### Determination of the share of In replaced by Al required for a given lattice parameter c of GaIn3O6 (R3)

The question is at which share of In replaced by Al the lattice parameter c of GaIn3O6 (R3) reaches 13.236 Å, within 0.040 Å. It is answered by calculations with PBEsol in the unnamed code. At settings other than 0, 33.3, 66.7 and 100 %, no runs could be done.

The search begins at 100 %, where the result is 13.120 Å. The value from the first run is too low, and that run used the extreme setting. Accordingly, the search continues on the one remaining side with 66.7 %, which gives 13.339 Å. The settings 66.7 % and 100 % are adjacent, and the target of 13.236 Å lies between their results, but neither result falls within the tolerance. The closer of the two is 66.7 %, with 13.339 Å. Linear interpolation between them reaches the target at about 82 %.